Finding a target bulk modulus among crystals of the Cu3Au type

The search covers 10 crystals of the Cu3Au type and looks for a bulk modulus of 224 GPa ± 7 GPa. Each candidate gets its own PBE calculation in VASP 6.6.1. Earlier calculations give the volume per atom of each candidate:

```json
[
  {"candidate": "Cd3Mo", "volume per atom (Å³)": 19.2},
  {"candidate": "NbCo3", "volume per atom (Å³)": 12.0},
  {"candidate": "CuPt3", "volume per atom (Å³)": 14.8},
  {"candidate": "VPd3", "volume per atom (Å³)": 14.8},
  {"candidate": "Li3Cu", "volume per atom (Å³)": 15.3},
  {"candidate": "ScZr3", "volume per atom (Å³)": 23.3},
  {"candidate": "Al3In", "volume per atom (Å³)": 19.2},
  {"candidate": "Pd3Pt", "volume per atom (Å³)": 15.3},
  {"candidate": "NbCd3", "volume per atom (Å³)": 20.0},
  {"candidate": "AgPt3", "volume per atom (Å³)": 16.0}
]
```

Among crystals of the Cu3Au type, earlier results show that a larger volume per atom mostly goes with a lower bulk modulus. This guides the choice.

1. For ScZr3, the first candidate, the calculation gives 81 GPa.
2. Since the value is too low, we choose AgPt3, whose volume per atom is smaller at 16.0 Å³. Its result is 204 GPa.
3. That is too low, so the next candidate has a smaller volume per atom: Li3Cu, at 15.3 Å³. It gives 27 GPa.
4. The rule of thumb fails for Li3Cu, whose result lies further from the target. Other factors than the volume per atom matter too. Since the value is too low, we choose NbCo3, whose volume per atom is smaller at 12.0 Å³. Its result is 236 GPa.
5. Since the value is too high, we choose CuPt3, whose volume per atom is larger at 14.8 Å³. Its result is 224 GPa.

This is the crystal sought. The search takes five runs in all.